Which of 11 crystals that contain platinum has a density of 10.39 g/cm³, within 0.30 g/cm³? To find out, the density was calculated for one candidate after another with r2SCAN in VASP. For each candidate, the known mean atomic mass is shown in the table below.

| candidate | structure | mean atomic mass (u) |
|---|---|---|
| NbPt2Si3 | Pmc2_1 | 94.6 |
| Al2CuPtRu2 | P4/mmm | 85.8 |
| Ti3Pt | Pm-3n | 84.7 |
| PtW3 | Cu3Au type | 186.7 |
| LiSc2Pt | Heusler | 73.0 |
| PtSb4 | Ccce | 136.4 |
| PtRu | Pmn2_1 | 148.1 |
| NiCu9Pt2 | Cmmm | 85.1 |
| Al2PtIr | P-3m1 | 110.3 |
| TaNbAl10Pt4 | Cmmm | 82.7 |
| Fe6NiPt | P4/mmm | 73.6 |

Among crystals that contain platinum, previous results show that the density is mostly higher where the mean atomic mass is higher, so the choice was guided by the mean atomic mass.

1. First, LiSc2Pt was calculated, and the result is 6.78 g/cm³.
2. As this is too low, a crystal with a higher mean atomic mass was needed, and Al2PtIr, at 110.3 u, gives 13.15 g/cm³.
3. A linear estimate based on the last two results suggests a mean atomic mass of about 94.1 u. Of the remaining crystals, NbPt2Si3 (94.6 u) lies nearest to this, and its result is 10.26 g/cm³.

As this falls within the tolerance, this crystal is the one sought, and no further crystals were examined.